Using PBE in CP2K, I searched for the biaxial strain in the (001) plane at which VMnO4 (Cmmm) has a volume per atom of 10.06 Å³, to within 0.02 Å³. The available runs cover -2, -1, 0, +1 and +2 % and nothing in between.

At −2 % the result is 9.58 Å³. At this point the value was too low, and it is known that stretching a crystal usually gives it more volume. Following that, I tried −1 %, which gave 9.68 Å³. Drawing a straight line through the last two results puts the target at about +2.8 %. At +2 %, the nearest setting I can use, the result is 10.05 Å³. This lies close enough to the target of 10.06 Å³, and I stopped after three runs.

All runs described above are listed below in the order I made them.

\begin{tabular}{lr}
\hline
strain (\%) & volume per atom (Å³) \\
\hline
-2 & 9.58 \\
-1 & 9.68 \\
2 & 10.05 \\
\hline
\end{tabular}